Candidates among crystals of three elements for a set maximum zone-centre phonon frequency without LO shift

The search covers 16 crystals of three elements. The goal is a maximum zone-centre phonon frequency without LO shift within 30.0 cm⁻¹ of 808.1 cm⁻¹, computed with PET-OMat-S in UPET for one candidate after another.

From earlier calculations, the candidates have the following mean nearest-neighbour distances:

| candidate | structure | mean nearest-neighbour distance (Å) |
|---|---|---|
| Hf3Ge3N8 | R3 | 1.9085 |
| Al3Co2Ir | P4/mmm | 2.5036 |
| GdScSi2 | Amm2 | 2.6738 |
| Si6GeSn | P-42m | 2.4205 |
| MoSiGe | P2_1/m | 2.5557 |
| HfNbGa4 | Pmmm | 2.6473 |
| CoNiMo6 | Pm-3 | 2.5038 |
| NiPdSn2 | Pmn2_1 | 2.6233 |
| ScAl5N6 | P-4m2 | 1.9290 |
| YCd3Si2 | P6/mmm | 2.9183 |
| CoPO4 | P3_121 | 1.5980 |
| GaIn3N4 | Cm | 2.0754 |
| Mg3CdO4 | P3m1 | 2.0146 |
| CrAgTe2 | P-3m1 | 2.8422 |
| In2NiAg | Heusler | 2.8646 |
| LuZrHf2 | Pmm2 | 3.1815 |

Among crystals of three elements, a larger mean nearest-neighbour distance has mostly gone with a lower maximum zone-centre phonon frequency without LO shift in earlier results, and the search uses this.

CoPO4 is calculated first and gives 1068.1 cm⁻¹. The result lies above the target. A crystal with a larger mean nearest-neighbour distance comes next, Mg3CdO4 (2.0146 Å), and gives 614.3 cm⁻¹. A straight line through the two latest results reaches the target at a mean nearest-neighbour distance near 1.8367 Å. Hf3Ge3N8 has the closest mean nearest-neighbour distance of the remaining crystals, 1.9085 Å, and yields 819.2 cm⁻¹. The result meets the target, so this crystal ends the search.